# Search over pressure for a target lattice parameter a of ZrSnSe4 (Cmmm)

We search for the pressure that brings the lattice parameter a of ZrSnSe4 (Cmmm) to 8.90 Å ± 0.01 Å, using rev-vdW-DF2 in CP2K. No settings other than 0, 1.5, 3, 4.5 and 6 GPa can be run.

Starting from 0 GPa gives 9.04 Å. The search moves to 3 GPa, because the value is too high and pressure usually shortens the lattice parameters. The result there is 8.90 Å. That matches the target of 8.90 Å within the tolerance, and the search stops here.